### Identification of a crystal with a given longitudinal speed of sound from among crystals of space group R-3m

Among 8 crystals of space group R-3m, one is sought whose longitudinal speed of sound equals 3.17 km/s within 0.08 km/s. The candidates are calculated one after the other with PET-OMat-S in UPET 0.3.1. For each candidate, the already known mean atomic mass is listed below.

\begin{tabular}{lr}
\hline
candidate & mean atomic mass (u) \\
\hline
PrY & 114.91 \\
SnPbTe2 & 145.28 \\
Li2Cr3SO8 & 23.57 \\
CoCu4 & 62.62 \\
Ta2Nb3 & 128.12 \\
AuIrS2 & 113.33 \\
Fe2CoNi & 57.33 \\
HfCo3 & 88.82 \\
\hline
\end{tabular}

Among crystals of space group R-3m, the longitudinal speed of sound has in earlier results mostly fallen as the mean atomic mass rises, and the search is guided accordingly. For CoCu4, the first candidate, the calculation gives 5.03 km/s. The value is too high. Taking PrY next, whose mean atomic mass is 114.91 u and thus higher, gives 3.22 km/s. This lies within the tolerance, and the crystal is accordingly the one sought.